The question is at which strain along [010] under uniaxial stress the volume per atom of CaMgSi2O6 (C2/c) comes to 11.478 Å³, within 0.010 Å³. The runs use PET-OMat-S in UPET. Calculations can be done at -1.5, -0.75, 0, +0.75 and +1.5 % and at no other setting.

The search starts at 0 %. The result is 11.425 Å³.
Result so far: too low. From physics, stretching a crystal usually gives it more volume. The search therefore continues with +1.5 %, which gives 11.522 Å³.
From the last two runs, a straight line puts the target at about +0.82 %. At +0.75 %, the closest setting, the run gives 11.472 Å³.
The result is close enough to the target. No further run is needed.